Calculations with PBE, performed in Quantum ESPRESSO, are used to determine the share of Te replaced by S at which ZnTe (zinc blende) attains a volume per atom of 20.275 Å³, to within 0.500 Å³. The set of settings at which calculations were possible is limited to 0, 25, 50, 75 and 100 %.

The starting point is 75 %, for which the calculation returns 22.320 Å³. Being too high, the first value calls for a second run, since the appropriate direction cannot be inferred from one result. At 100 %, the value is 20.085 Å³. With this result inside the tolerance, the search is complete after two runs.